In this example we wanted to know at which strain along [001] under uniaxial stress the mean nearest-neighbour distance of ZrHf3N2 (Amm2) reached 2.212 Å, within 0.002 Å. We answered this with PET-MAD-S 1.6 calculations in UPET. We restricted ourselves to -2.4, -1.2, 0, +1.2 and +2.4 %, because no calculations could be carried out at any other setting.

We started at 0 % and got 2.223 Å. We were too high at this stage. Since stretching a crystal usually moves its atoms apart, we moved to -2.4 %, on the side that should correct this. That run gave 2.198 Å. Using a linear estimate from the last two runs, we expected the target at about -1.1 %. The run at -1.2 %, the nearest available setting, gave 2.211 Å. This was within the tolerance, so the search stopped here.